Candidates from crystals of two elements with a required phonon-limited hole mobility at 300 K

Which of 13 crystals of two elements has a phonon-limited hole mobility at 300 K of 26.1 cm²/(V s), within 5.0 cm²/(V s)? To find out, we calculate the phonon-limited hole mobility at 300 K of one candidate after another with r2SCAN in VASP. For the mobility, the bands were fitted to HSE06 in VASP, and the electron–phonon couplings come from a GGA in Quantum ESPRESSO. Earlier calculations provide the band gap for every candidate, as summarised below.

| candidate | structure | band gap (eV) |
|---|---|---|
| CdTe | zinc blende | 1.156 |
| GaN | wurtzite | 2.303 |
| MoN2 | P-6m2 | 1.049 |
| MgTe | wurtzite | 3.159 |
| GaN | rock salt | 1.105 |
| Ge3P4 | P-43m | 0.410 |
| GaN | P4_2/mnm | 2.303 |
| AlN | rock salt | 5.560 |
| AlP | zinc blende | 1.923 |
| AlAs | P4_2/mnm | 1.784 |
| ZnSe | zinc blende | 1.873 |
| YN | P6_3/mmc | 1.121 |
| CdSe | wurtzite | 1.088 |

In earlier results for crystals of two elements, crystals with a larger band gap were mostly found to have a lower phonon-limited hole mobility at 300 K. This is taken into account when selecting the next candidate.

1. Starting with AlAs, we obtain a phonon-limited hole mobility at 300 K of 168.7 cm²/(V s).
2. The result lies above the target. We therefore move to a larger band gap and calculate AlP (1.923 eV), which yields 103.4 cm²/(V s).
3. That is above the target, so we choose GaN (wurtzite), whose band gap of 2.303 eV is larger. It gives 62.2 cm²/(V s).
4. This is too high, so a crystal with a larger band gap is next: MgTe, whose band gap is 3.159 eV. It gives 28.0 cm²/(V s).

It matches the target of 26.1 cm²/(V s) within the tolerance, and the search stops after four runs.